## Looking through crystals that contain zinc for the right formation energy

Goal: find a crystal among 11 crystals that contain zinc with a formation energy of −1.60 eV/atom ± 0.07 eV/atom. Each candidate gets its own PBE run in VASP.

For each candidate, the mean nearest-neighbour distance from earlier calculations is as follows.

```
candidate      structure  mean nearest-neighbour distance (Å)
ZnAlCuP2            Pmmm                                2.452
NaY2Zn8In           Pmm2                                2.741
CaZnCd2O4          P-42m                                2.104
Zn3Ge             I4/mmm                                2.846
MgZn3GeO6            R3m                                1.983
Mg2ZnSiO5           Cmme                                1.817
ZnCd2HgTe2Se2         Pm                                2.645
ZnAg2SiSe4           I-4                                2.430
Zn6SiGeO2           Imm2                                2.233
Zn3CdTeSe3          Pmm2                                2.548
Zn4Te2SeS            R3m                                2.501
```

Earlier results for crystals that contain zinc show that those with a larger mean nearest-neighbour distance mostly have a higher formation energy as well. That guides which candidate to try. I started with Zn3CdTeSe3, which gives a formation energy of −0.61 eV/atom. Too high. Going to a smaller mean nearest-neighbour distance, I picked Zn6SiGeO2 (2.233 Å), which gives −0.22 eV/atom. With Zn6SiGeO2, the result moved off target despite its mean nearest-neighbour distance. The search goes on. To bring the value down, the search moves to a smaller mean nearest-neighbour distance and takes Mg2ZnSiO5 (1.817 Å), which gives −2.44 eV/atom. The last two results, joined by a straight line, point to a mean nearest-neighbour distance of about 1.974 Å. Among the candidates left, MgZn3GeO6 is nearest, with 1.983 Å, and gives −1.55 eV/atom. That is the one. Finished after four runs.